# Finding the thickness of a film with (001) faces that gives LiH (rock salt) a target band gap

The aim is to find the thickness of a film with (001) faces at which LiH (rock salt) has a band gap of 2.779 eV (tolerance 0.002 eV). Calculations were run with rSCAN in GPAW. The available settings are limited to 4, 10.1, 16.1 and 22.1 Å.

At 22.1 Å, the starting point, the result is 2.785 eV. The first run used a setting at one end of the available range, and its value was too high. Only settings on one side therefore remain, and the next is 16.1 Å, which gives 2.779 eV. The value is accepted, being within the tolerance, and the search ends.